The question is which biaxial strain in the (0001) plane gives LaMg2Ni9 (R-3m) an in-plane stress of −1.2 GPa, with a tolerance of 0.3 GPa. PBEsol calculations in VASP settle it. Only the settings -1, -0.5, +0.5 and +1 % are available for calculation, and no values in between can be run.

Starting at +1 %, the result is 2.6 GPa. It is known that more stretching needs more tensile stress. Because the current value is too high, the next run used +0.5 % and obtained 1.3 GPa. By a straight line through the last two runs, the target lies at about −0.46 %. Taking the nearest setting, −0.5 %, the result is −1.4 GPa. This is within the tolerance. The search is complete after three runs.